# Band gap across crystals of space group I-4: a screening study

One candidate at a time, the band gap of 15 crystals of space group I-4 is calculated with PBE in SIESTA until one lies within 0.20 eV of 3.11 eV. From earlier calculations, the volumes per atom of the candidates are as follows.

| candidate | volume per atom (Å³) |
|---|---|
| BaSrHfSnO6 | 14.4 |
| GaInCu2Se4 | 24.5 |
| AlGaAg2S4 | 22.3 |
| BAsO4 | 11.8 |
| AlGaHg2S4 | 24.7 |
| ZnSi2GeP4 | 20.5 |
| Zr2SiGeO8 | 10.5 |
| CaLa4ZnSe8 | 26.8 |
| ZrHfTi2O8 | 11.0 |
| LiPbBO4 | 12.4 |
| ZnGa2S4 | 21.9 |
| Al2Ga5InP8 | 21.9 |
| MgCu2SnS4 | 21.4 |
| Mg5Te4Se | 33.5 |
| Ga2HgSe4 | 27.4 |

Guiding the choice is a trend seen in earlier results for crystals of space group I-4, where a larger volume per atom mostly goes with a smaller band gap.

The search opens with LiPbBO4, which gives 1.15 eV. This is too low, so a crystal with a smaller volume per atom is next: Zr2SiGeO8, with 10.5 Å³. It gives 3.79 eV. From a linear estimate through the last two results, the target lies near a volume per atom of 11.0 Å³. The closest remaining candidate is ZrHfTi2O8, at 11.0 Å³, which gives 3.11 eV. Its value matches the target of 3.11 eV within the tolerance, so the search ends here.